## Ga8Se5S3 (P3m1): choosing the biaxial strain in the (0001) plane to reach a given band gap

To find the biaxial strain in the (0001) plane that gives Ga8Se5S3 (P3m1) a band gap of 1.5 eV within 0.1 eV, I ran a series of GLLB-SC calculations with GPAW 26.7.0. All structures had first been relaxed using r2SCAN+D3(BJ). I could run the calculations only at the following settings: -1, 0, +1 and +2 %.

A first run at -1 % resulted in 2.4 eV. At the extreme setting used first, the result came out too high. This left settings on one side only, and the following run, at +1 %, gave 1.8 eV. A straight line through the last two runs reaches the target at about +2.0 %. The nearest available setting is +2 %, and it gave 1.5 eV. With this value inside the tolerance, I ended the search, having made three runs.